Which of 15 crystals of space group I4/mcm that contain oxygen has a minimum direct gap of 1.649 eV, to within 0.100 eV? The minimum direct gap is obtained candidate by candidate from PBE calculations in Quantum ESPRESSO 7.5.

Earlier calculations give the formation energy of each candidate, as listed in the following table.

```
candidate,formation energy (eV/atom)
AlGaO3,-1.9676
MgZrO3,-2.7357
LaScO3,-3.4569
SrTiO3,-3.1510
ScAlO3,-3.0580
Ba4NaSb3O,-1.3294
LuAlO3,-3.2452
Ba3GeO5,-2.4732
LuScO3,-2.9586
LaGaO3,-2.6280
LuGaO3,-2.5418
LuInO3,-2.1391
MgHfO3,-2.8166
KBa4Sb3O,-1.3399
GaBiO3,-1.3607
```

Among crystals of space group I4/mcm that contain oxygen, a higher formation energy has in earlier results mostly gone together with a smaller minimum direct gap, and the selection follows this relation.

The initial calculation, for LuAlO3, yields 4.162 eV. This is too high, so a crystal with a higher formation energy is taken next: GaBiO3, whose formation energy is -1.3607 eV/atom. It gives 1.524 eV. A result below the target calls for a crystal with a lower formation energy. The next candidate, AlGaO3 (-1.9676 eV/atom), gives 0.576 eV. Contrary to the guide, the result for AlGaO3 lies further from the target. The formation energy alone does not decide the outcome, so the search proceeds. Since the result is too low, LaGaO3 is chosen next for its lower formation energy (-2.6280 eV/atom). Its calculation yields 3.401 eV. By a linear estimate, the target corresponds to a formation energy of about -2.2184 eV/atom. LuInO3, whose formation energy of -2.1391 eV/atom is nearest among the remaining candidates, yields 1.620 eV. This crystal thus meets the target of 1.649 eV within the tolerance and ends the search after five runs.